**Searching among crystals that contain silicon for a target maximum zone-centre phonon frequency without LO shift**

The task is to find, among 14 crystals that contain silicon, one whose maximum zone-centre phonon frequency without LO shift is 993.27 cm⁻¹ to within 30.00 cm⁻¹. Each candidate is calculated in turn with SevenNet-0 in SevenNet.

Here are the candidates together with their known mean atomic mass.

\begin{tabular}{lrr}
\hline
candidate & structure & mean atomic mass (u) \\
\hline
Ti2SiSnO8 & Pmmm & 30.88 \\
W2MoSi6 & Fmmm & 70.24 \\
ZnCdSi2O6 & C2/c & 33.00 \\
Si3Ge & P3m1 & 39.22 \\
Hf2SiGeO8 & P2/m & 48.81 \\
Co2IrSi6 & I4/mmm & 53.18 \\
Ba2SiN2Cl2 & C2/m & 57.38 \\
NiSi & CsCl type & 43.39 \\
Si2GeSnO8 & C2/m & 31.29 \\
Pd6Si2Ge & P-6 & 85.26 \\
MgCdSi & I-4m2 & 54.93 \\
SiO2 & P4\_2/mnm & 20.03 \\
TiPdRu2Si2 & P-6m2 & 68.77 \\
NiPt2IrSi4 & Pm & 94.18 \\
\hline
\end{tabular}

Earlier results for crystals that contain silicon suggest a trend: a higher mean atomic mass usually comes with a lower maximum zone-centre phonon frequency without LO shift. The choice of candidates follows this trend.

We start with TiPdRu2Si2. Its maximum zone-centre phonon frequency without LO shift is 349.22 cm⁻¹. We fell short, so next comes SiO2, whose mean atomic mass of 20.03 u is lower. Its result is 963.89 cm⁻¹. That is within the tolerance, so this crystal is the one we wanted.